Target: a density of 6.18 g/cm³ for Ba2ScNbO6 (P4/mmm), within 0.02 g/cm³. Setting: biaxial strain in the (001) plane. Method: PBEsol in VASP 6.6.1. The available settings are limited to -3, -2, -1 and 0 %.

First up is 0 %, giving 6.12 g/cm³. So far the result is too low, and stretching a crystal usually lowers its density. That points to -1 %, and the run there gives 6.21 g/cm³. None of the available settings works. Results for -1 % and 0 % lie on either side of 6.18 g/cm³, and there is no setting in between. Of the two, -1 % is closer at 6.21 g/cm³, and a straight-line estimate reaches 6.18 g/cm³ at about -0.7 %.